Searching crystals of four elements for a target shear modulus

One at a time, candidates from 11 crystals of four elements are calculated with PET-MAD-S 1.6 in UPET until one shows a shear modulus of 73.11 GPa, within 2.00 GPa.

Earlier calculations give the mean nearest-neighbour distance of each candidate, as listed below.

```
candidate    structure  mean nearest-neighbour distance (Å)
BaCa3Cl4F4        I4mm                                 2.59
Mg2CdHg2Te5       C222                                 2.81
VInPb2O6        P4/mmm                                 2.10
GaIn2SbAs2        P3m1                                 2.59
Cd2Sn2Te3Se       C2/m                                 3.00
HfSi3Ge2C2        Pmm2                                 2.05
Ga2In2Bi3P        Pmm2                                 2.63
CaMgBiF         P4/nmm                                 2.66
Al3CuIrMo3        P3m1                                 2.58
Al2GaAs2P           P1                                 2.41
TiWPC            P-6m2                                 2.24
```

Since earlier results for crystals of four elements mostly pair a larger mean nearest-neighbour distance with a lower shear modulus, the candidates are chosen accordingly.

1. The calculation for the first candidate, TiWPC, yields 131.81 GPa.
2. The result is too high. The next candidate therefore has a larger mean nearest-neighbour distance: Mg2CdHg2Te5, at 2.81 Å, which gives 10.68 GPa.
3. A linear estimate from the last two results places the target near a mean nearest-neighbour distance of 2.52 Å. The closest remaining candidate is Al3CuIrMo3, at 2.58 Å, which yields 73.08 GPa.

The result agrees with 73.11 GPa within the tolerance, which identifies this crystal as the one sought.